Target for W3MoS8 (Imm2): a minimum direct gap of 1.51 eV, within 0.01 eV. I vary the strain along [100] under uniaxial stress and calculate each setting with vdW-DF-cx in SIESTA 5.4.2. Before these calculations I had relaxed all crystal structures with PBE+D3(BJ). I can only run the calculations at -2, -1, 0, +1 and +2 %.

The first setting I try is -1 %. Result: 1.54 eV.

Too high. With a single run I cannot tell the direction, so I make a second run at +1 %, which gives 1.60 eV.

From a straight line through the last two runs the target should lie at about -2.0 %. At -2 %, the closest I can use, I get 1.51 eV.

The result matches the target of 1.51 eV closely enough, so I end the search.

All runs described above are listed below in the order I made them.

```
strain (%),minimum direct gap (eV)
-1,1.54
1,1.60
-2,1.51
```